Biaxial strain in the (0001) plane and the in-plane stress of HfAl2 (P6_3/mmc)

Calculations with PBEsol in GPAW were used to find at which biaxial strain in the (0001) plane the in-plane stress of HfAl2 (P6_3/mmc) came to 4.40 GPa, within 0.50 GPa. Runs were possible only at -1.6, -0.8, +0.8 and +1.6 %.

A first run was made at -0.8 %, giving -2.40 GPa. The value so far was too low. Since more stretching needs more tensile stress, the next run used +1.6 %, which gave 4.20 GPa. With 4.20 GPa at +1.6 %, the target was met and the search stopped after two runs.